The task is to find, among 11 films that contain nitrogen, one with a density of states near the Fermi level of 0.527 states/eV per atom, give or take 0.010 states/eV per atom. Each candidate is calculated in turn with r2SCAN in VASP. The mean nearest-neighbour distance of every candidate is known from previous calculations. Here they are.

```
candidate	crystal structure	film	mean nearest-neighbour distance (Å)
WN(11-20)	WC type	8.5 Å	2.132
Nb2CN(100)	Imm2	4.5 Å	2.095
Nb2CrCN2(010)	Imm2	6.5 Å	2.095
CaN2(100)	I4/mmm	5.3 Å	1.628
TiAlN2(11-20)	R-3m	4.3 Å	2.018
Nb3CN2(001)	Immm	4.7 Å	2.144
Ta5NbN6(10-10)	P-62m	4.5 Å	1.999
Hf2TiCN2(11-20)	P3m1	4.7 Å	2.114
Zr2Ti2C3N(11-20)	R-3m	7.9 Å	2.136
ZrTiN2(010)	C2/m	7.8 Å	2.071
TaNb2CN2(110)	I4mm	4.4 Å	2.141
```

Among films that contain nitrogen, a larger mean nearest-neighbour distance usually goes with a lower density of states near the Fermi level. The search uses this as a guide.

1. The search opens with Hf2TiCN2(11-20). Its density of states near the Fermi level is 0.476 states/eV per atom.
2. This is below the target. A candidate with a smaller mean nearest-neighbour distance should help, and ZrTiN2(010) has one, at 2.071 Å. Its result is 0.506 states/eV per atom.
3. Following a straight line through the last two points leads to a mean nearest-neighbour distance of about 2.041 Å. Among the remaining crystals, TiAlN2(11-20) is closest, at 2.018 Å. It yields 0.553 states/eV per atom.

What the search needed was a crystal with a mean nearest-neighbour distance between 2.018 Å and 2.071 Å. Both the results so far and the rule guiding the search point to that range. Among the candidates not yet tried, none lies inside it. ZrTiN2(010) came nearest, with 0.506 states/eV per atom.